### Crystals that contain ruthenium screened for a target maximum atomic spin moment

Which of 9 crystals that contain ruthenium has a maximum atomic spin moment of 6.79 μB, to within 0.10 μB? Candidates are calculated one after another with PBE+U in VASP 6.6.1.

Earlier calculations provide the volume per atom for every candidate, as given in the following table.

```
candidate     structure  volume per atom (Å³)
Gd2Al9RhRu2        Cmcm                  17.1
Li4CoRuO6            C2                   8.7
NaMn3Ru4O12        Im-3                  10.8
Eu10Zn3AlRu6         R3                  25.2
EuRu2BP            Cmcm                  15.9
Eu2RuRe3       P6_3/mmc                  19.3
Gd2Ru12As7          P-3                  15.9
Gd2AlRu          P6_3cm                  22.8
Eu2Mg17Ru4        I-42m                  22.1
```

The search is guided by earlier results for crystals that contain ruthenium: in these, a larger volume per atom is mostly accompanied by a larger maximum atomic spin moment.

For the first candidate, Eu2RuRe3, the calculation yields 6.63 μB. With the value too low, Gd2AlRu is chosen next for its larger volume per atom of 22.8 Å³. The calculation returns 7.00 μB. A straight line through the last two results puts the target at a volume per atom of about 20.8 Å³. Among the remaining candidates, Eu2Mg17Ru4 comes nearest, with 22.1 Å³, and it gives 6.75 μB. This crystal therefore meets the target of 6.79 μB within the tolerance and is the one sought.